We want to find the biaxial strain in the (001) plane at which Cd2TeSe (Cm) has a strain normal to the plane of 1.4 %, give or take 0.2 %. To find it, we run bond-order calculations in LAMMPS. The available settings are limited to -2, -1, +1 and +2 %.

We start at +2 % and get -1.5 %. Our current value is too low, and a crystal that is stretched in a plane usually gets thinner across it. The search therefore moves to -1 %, which gives 0.8 %. The last two runs, joined by a straight line, put the target at roughly -1.8 %. At -2 %, the closest setting to that, the result is 1.5 %. That is within the tolerance, so the search ends here.